### Finding the share of Cl replaced by I at which KCl (rock salt) reaches a set Debye temperature

For KCl (rock salt), find the share of Cl replaced by I at which the Debye temperature comes to 133 K within 5 K. Each run is a calculation with PBEsol in Quantum ESPRESSO. Only the following settings are available: 0, 25, 50, 75 and 100 %.

To begin, 50 % is tried, giving 166 K. The result lies above the target. To find the direction, a second run is made at 0 %: 237 K. The straight line through the last two points meets the target near 73 %. Next, then, is 75 %, with 147 K. Since the last step helped but fell short, 100 % comes next. It gives 132 K. Result: 100 %, where the value is 132 K. It took four runs to get there. An interpolation between the runs puts exactly 133 K at about 98.3 %.

For reference, here are all the runs in the sequence in which they were made.

| share replaced (%) | elastic Debye temperature (K) |
|---|---|
| 50 | 166 |
| 0 | 237 |
| 75 | 147 |
| 100 | 132 |